Using VASP 6.6.1 and r2SCAN, the density of 14 crystals of space group R-3m is calculated one candidate at a time until a value of 11.65 g/cm³ within 0.50 g/cm³ is found.

The table below lists the known mean atomic mass of each candidate.

\begin{tabular}{lr}
\hline
candidate & mean atomic mass (u) \\
\hline
YCuS2 & 54.14 \\
Sr3As2O8 & 41.59 \\
Sc2Al2InN5 & 32.87 \\
Sr2TeSe & 95.45 \\
CdPb3Te2Se2 & 143.39 \\
TiTaSi2 & 71.25 \\
W3Mo & 161.87 \\
Hf4WSi5 & 103.82 \\
Lu4Zn2CuIr & 135.80 \\
TaW6Mo & 172.49 \\
GeSnTe2 & 111.63 \\
Al4NiRhMo2 & 57.68 \\
BaCN2 & 44.34 \\
CaCu4As2 & 63.44 \\
\hline
\end{tabular}

For crystals of space group R-3m, earlier results indicate that the density is mostly higher where the mean atomic mass is higher. Candidates are chosen accordingly. Calculation of the first candidate, YCuS2, yields 3.54 g/cm³. A higher mean atomic mass is sought because the last value is too low. The candidate Lu4Zn2CuIr (135.80 u) is taken and gives 11.42 g/cm³. This is the crystal that was looked for. The search is concluded after two runs.